**Searching films with (111) faces for a target work function**

Among 15 films with (111) faces, the workflow searches for one with a work function of 5.20 eV within 0.07 eV. The work function is obtained from PBE calculations in VASP 6.6.1, one candidate at a time.

The table below lists the mean nearest-neighbour distance of each candidate, taken from earlier calculations.

| candidate | crystal structure | film | mean nearest-neighbour distance (Å) |
|---|---|---|---|
| Lu2Al3Ga3(111) | – | 10 Å, Al at the surface | 2.930 |
| ScPt3(111) | Cu3Au type | 4.6 Å | 2.765 |
| In(111) | bcc | 6.6 Å | 3.210 |
| In7Pb2(111) | – | 10 Å, Pb at the surface | 3.150 |
| LiPd3(111) | Cu3Au type | 6.7 Å | 2.719 |
| Ag3Pd(111) | Cu3Au type | 4.7 Å | 2.792 |
| GdTl3(111) | Cu3Au type | 5.5 Å | 3.181 |
| Ni3Au3Pd2(111) | – | 8 Å, Au at the surface | 2.518 |
| Tl(111) | bcc | 16.1 Å | 3.343 |
| Sn(111) | fcc | 8.4 Å | 3.208 |
| HfIr3(111) | Cu3Au type | 9.2 Å | 2.743 |
| Sr6CaLa(111) | – | 14 Å, La at the surface | 4.005 |
| Cu3Pt(111) | Cu3Au type | 8.6 Å | 2.605 |
| MgIn3(111) | Cu3Au type | 10.7 Å | 3.213 |
| Fe3Pd(111) | Cu3Au type | 6.5 Å | 2.581 |

In earlier results for films with (111) faces, the work function mostly falls as the mean nearest-neighbour distance rises, so that a larger mean nearest-neighbour distance goes with a smaller work function. The candidates are chosen accordingly.

1. For the first candidate, MgIn3(111), the calculation gives 3.84 eV.
2. Since the value is too low, a candidate with a smaller mean nearest-neighbour distance is chosen next. This is Ni3Au3Pd2(111), whose mean nearest-neighbour distance is 2.518 Å, and its result is 5.29 eV.
3. By a straight line through the two latest results, the target lies near a mean nearest-neighbour distance of 2.561 Å. So next is Fe3Pd(111), at 2.581 Å: 4.69 eV.

With the results at hand and the rule that steered the search, a suitable crystal would have a mean nearest-neighbour distance somewhere between 2.518 Å and 2.581 Å. Among the candidates not yet tried, none lies in that range, and the search is closed after three runs. For reference, the closest value found was 5.29 eV, obtained for Ni3Au3Pd2(111).